At which pressure does the volume per atom of Ga2O3 (C2/m) come to 10.96 Å³, within 0.02 Å³? We settle this by calculations with PBE in the unnamed plane-wave code. Calculations are available only at the following settings: 0, 0.9, 2.1, 4.5, 9, 15 and 22.5 GPa.

The first run, at 22.5 GPa, gives 9.43 Å³. The value so far is too low. Since pressure lowers the volume per atom, the next setting to try is 15 GPa, which gives 10.09 Å³.

From a linear estimate based on the last two runs, the target should be reached near 5.11 GPa. The closest setting we can use is 4.5 GPa, and it yields 10.67 Å³. Following a straight line through the previous two results leads to about -0.75 GPa, so the next run is at 0 GPa. It gives 10.96 Å³. With that, the target is met within the tolerance, and the search ends.